# Target mean nearest-neighbour distance among crystals that contain niobium

This page records a search among 11 crystals that contain niobium for a mean nearest-neighbour distance of 2.168 Å, with a tolerance of 0.030 Å. Each candidate is calculated in turn with PET-OMAD-S in UPET. The following table lists the candidates together with their mean atomic mass, known beforehand.

```
candidate	mean atomic mass (u)
TaNbSbAs (Imm2)	118
Zr3NbO8 (P-4m2)	41
K3NbO8 (I-42m)	28
NbVO5 (Pmn2_1)	32
Ti4NbW2MoSi8 (Amm2)	61
Hf6NbC4N3 (R3m)	90
TaNb5N6 (Cm)	61
Nb6AlGa (Pm-3)	82
ZrHfNbN3 (P-3m1)	67
Li2NbBiSe6 (R-3)	79
NbVB (P3m1)	52
```

The choice is guided by earlier results for crystals that contain niobium, in which candidates with a higher mean atomic mass mostly have a larger mean nearest-neighbour distance.

Starting with ZrHfNbN3, the result is 2.223 Å. This is above the target, so we move to a crystal with a lower mean atomic mass, namely Ti4NbW2MoSi8 (61 u), which gives 2.579 Å. With Ti4NbW2MoSi8, the result moves further from the target rather than closer, so the mean atomic mass alone cannot guide the search. We keep going. Since the value is too high, a crystal with a lower mean atomic mass comes next. That is K3NbO8, at 28 u, and it yields 1.828 Å. The linear estimate from the last two results is a mean atomic mass of about 43 u. The closest remaining candidate is Zr3NbO8, at 41 u, which gives 2.057 Å. From a straight line through the last two results, the mean atomic mass we want is about 47 u. The nearest remaining candidate is NbVB (52 u), giving 2.151 Å. That matches the target of 2.168 Å, and the search stops after five runs.